The task is to find the strain along [001] under uniaxial stress that gives W2MoO9 (Cmmm) a volume per atom of 15.174 Å³ within 0.040 Å³. Each run is an r2SCAN calculation in the unnamed code. Only -1.5, 0, +1.5 and +3 % are available as settings for the runs.

A first calculation at 0 % returns 14.913 Å³. So far the value is too low. The next setting follows from the fact that stretching a crystal usually gives it more volume, which points to +1.5 %. Its result is 15.104 Å³. The last step went the right way but not far enough, so the next run is at +3 %, further along. It gives 15.296 Å³. Settings +1.5 % and +3 % are neighbours, and their results enclose 15.174 Å³. Neither is close enough. The nearest result is 15.104 Å³, from +1.5 %. Drawing a straight line between the two, the target would be reached near +2.0 %.

All runs mentioned so far are collected below in the order they were run.

```
strain (%)	volume per atom (Å³)
0	14.913
1.5	15.104
3	15.296
```